Determination of the strain along [0001] under uniaxial stress that yields a target minimum direct gap in HfSiC2 (P3m1)

For HfSiC2 (P3m1), the strain along [0001] under uniaxial stress is sought that yields a minimum direct gap of 1.6 eV, with a tolerance of 0.1 eV. Answers are obtained from PBEsol calculations carried out with Quantum ESPRESSO. The available runs are restricted to settings of -2, -1, 0, +1 and +2 %.

We begin at 0 %, which gives 1.3 eV.
Because the value is too low and one run alone does not reveal which way to proceed, a second calculation at −2 % is carried out. It returns 1.6 eV.
The result agrees with the target of 1.6 eV within the tolerance, which concludes the search.